We searched 14 crystals of space group P-3m1 for a volume per atom of 12.111 Å³ within 0.700 Å³, running r2SCAN in VASP 6.6.1 on one candidate at a time. For guidance, the mean atomic mass was already available for every candidate, as listed.

<table>
<tr><th>candidate</th><th>mean atomic mass (u)</th></tr>
<tr><td>La3Zn2Tl</td><td>125</td></tr>
<tr><td>CeCuSnH</td><td>81</td></tr>
<tr><td>PdPt2</td><td>166</td></tr>
<tr><td>Ca3HfTi2O9</td><td>36</td></tr>
<tr><td>HfRu2N3</td><td>70</td></tr>
<tr><td>BaAl2C2</td><td>43</td></tr>
<tr><td>Ag2Pb3</td><td>167</td></tr>
<tr><td>Ni2RuSi6</td><td>43</td></tr>
<tr><td>MnCdTe2</td><td>106</td></tr>
<tr><td>Rb2PtC2</td><td>78</td></tr>
<tr><td>KNaBr2</td><td>55</td></tr>
<tr><td>SnPb2Se3</td><td>128</td></tr>
<tr><td>Al3Ru2</td><td>57</td></tr>
<tr><td>Co2RuSi6</td><td>43</td></tr>
</table>

The choice was guided by earlier results for crystals of space group P-3m1: a higher mean atomic mass mostly went with a larger volume per atom.

We started with Co2RuSi6, which gave 13.254 Å³.

The result was above the target, so Ca3HfTi2O9 came next, at a lower mean atomic mass of 36 u. It gave 12.187 Å³.

It met the target of 12.111 Å³, so no further crystals were examined.